This search looks for the shear strain between [001] and [010] that brings the mean nearest-neighbour distance of V2B3 (Cmcm) to 1.932 Å within 0.001 Å, using VASP with PBE. Calculations are possible at 0, +1.5, +3 and +4.5 %, and at no other settings.

To begin, we calculate at 0 %. The result is 1.946 Å. With the first run at the end of the range already too high, every remaining candidate lies on one side. The workflow picks +1.5 % and obtains 1.941 Å. Drawing a straight line through the last two points puts the target near +4.2 %. We run at +4.5 %, the closest setting we can use, and get 1.932 Å. The result falls within the tolerance, which completes the search.